**Looking through crystals of space group C2/m for the right mean nearest-neighbour distance**

We have 13 crystals of space group C2/m and want one whose mean nearest-neighbour distance is 2.3251 Å, give or take 0.0300 Å. The mean nearest-neighbour distance is calculated with VASP at the LDA level, one crystal at a time. The table below lists the mean atomic mass of each candidate, which is already known.

| candidate | mean atomic mass (u) |
|---|---|
| YScInN3 | 48.5 |
| CdNiPt2 | 140.3 |
| TaNbV2Se8 | 84.0 |
| Mn2Fe3 | 55.5 |
| Si5C | 25.4 |
| Sc2AlN3 | 26.5 |
| Hf2Ta3 | 180.0 |
| ZnSnO3 | 46.4 |
| Sc2GaN3 | 33.6 |
| TaW5N6 | 98.7 |
| Sc2BN3 | 23.8 |
| TiNbSi4 | 42.2 |
| Sc2InN3 | 41.1 |

In earlier results for crystals of space group C2/m, the mean atomic mass and the mean nearest-neighbour distance mostly rise together, with a higher mean atomic mass going with a larger mean nearest-neighbour distance. This tells us which candidate to pick. We begin with TiNbSi4, which gives a mean nearest-neighbour distance of 2.4758 Å. The result is above the target, so the next candidate should have a lower mean atomic mass. We choose Si5C, with 25.4 u, and get 2.0630 Å. A straight line through the last two results puts the target at a mean atomic mass of about 36.1 u. Of the crystals left, Sc2GaN3 comes nearest, with 33.6 u, and it gives 2.1431 Å. The result is below the target, so the next candidate should have a higher mean atomic mass. We choose Sc2InN3, with 41.1 u, and get 2.2044 Å. It is worth pausing to see why we stop here. The guiding rule, together with what we have calculated, tells us that mean atomic mass ought to lie between 41.1 u and 42.2 u. When we check the remaining candidates, none of them does. The best result we obtained was for Sc2InN3, at 2.2044 Å, after four runs in all.